Looking through crystals that contain hafnium for a target value of mean nearest-neighbour distance

Goal: among 12 crystals that contain hafnium, find one with a mean nearest-neighbour distance of 2.18 Å (tolerance 0.04 Å). Each candidate is calculated separately in VASP at the PBE level. Already available for all candidates is the mean atomic mass:

```
candidate,mean atomic mass (u)
Mg2HfSnO6 (P4/mmm),44.2
Zr4HfP3C2 (R-3m),66.0
HfNbSi2Ge2 (C2),78.8
ZrHfSe4 (R-3m),97.6
HfNi (Cmcm),118.6
ZrHfTi2Pb4O12 (Imm2),69.3
HfTa (I4_1/amd),179.7
HfTi2Ge3O9 (P4mm),42.4
ZrHf2NiSi4 (Pm),77.4
ZrHfSi3 (Cc),70.8
LuHf (WC type),176.7
ZrHf2RuN4 (Pmmm),75.7
```

Guide for the choice: in earlier results for crystals that contain hafnium, mean atomic mass and mean nearest-neighbour distance mostly rise together.

For HfNi, taken first, the mean nearest-neighbour distance is 2.64 Å. The result is above target. Next comes Zr4HfP3C2, whose mean atomic mass is lower at 66.0 u, and it gives 2.47 Å. Since the value is too high, a crystal with a lower mean atomic mass is chosen next. This is HfTi2Ge3O9, with 42.4 u, and it gives 1.96 Å. The last two results, joined by a straight line, point to a mean atomic mass of about 52.6 u. Taking Mg2HfSnO6, at 44.2 u, gives 2.18 Å. This is the crystal that was looked for, so the search stops here.